### A step-by-step screen of crystals of four elements for a wanted maximum zone-centre phonon frequency without LO shift

In this example we have 14 crystals of four elements and want to find one whose maximum zone-centre phonon frequency without LO shift is 767 cm⁻¹, within 20 cm⁻¹. The maximum zone-centre phonon frequency without LO shift is calculated for one candidate at a time, using PBEsol in VASP 6.6.1. The mean nearest-neighbour distance of each candidate is already known from earlier calculations, and the table below lists it.

| candidate | structure | mean nearest-neighbour distance (Å) |
|---|---|---|
| CsLiMoSe4 | F-43m | 2.63 |
| MgAl4PbO8 | F-43m | 1.97 |
| Sr2MgSO6 | Fm-3m | 1.92 |
| KLaC2O6 | Cm | 1.54 |
| Mg2Zn3TeS4 | R3m | 2.39 |
| Ga5SbAs2P2 | I-4m2 | 2.43 |
| Cs2InAgCl6 | Fm-3m | 2.77 |
| ScGaIn2N4 | R3m | 2.24 |
| CuAgBi2O4 | P-6m2 | 2.03 |
| Ga2In2SbP3 | Amm2 | 2.46 |
| Ba2TiNbO6 | Fm-3m | 2.18 |
| ZrTiCo2Sb2 | P-4m2 | 2.56 |
| Ga2SbAs2P | Cm | 2.41 |
| Li2VCuS4 | P-42m | 2.25 |

We can let earlier results guide the search. Among crystals of four elements, those with a larger mean nearest-neighbour distance have mostly shown a lower maximum zone-centre phonon frequency without LO shift.

To get started, we calculate Ba2TiNbO6 and obtain 713 cm⁻¹. This is too low, so we next try a crystal with a smaller mean nearest-neighbour distance: CuAgBi2O4, whose mean nearest-neighbour distance is 2.03 Å. It gives 669 cm⁻¹. For CuAgBi2O4 the rule of thumb fails, since the value moved away from the target. We keep in mind that the mean nearest-neighbour distance is not all that counts and continue. Since the result is too low, the next candidate should have a smaller mean nearest-neighbour distance. Sr2MgSO6, at 1.92 Å, gives 770 cm⁻¹. So this is the crystal we were looking for, with a result close enough to 767 cm⁻¹. The search took three runs.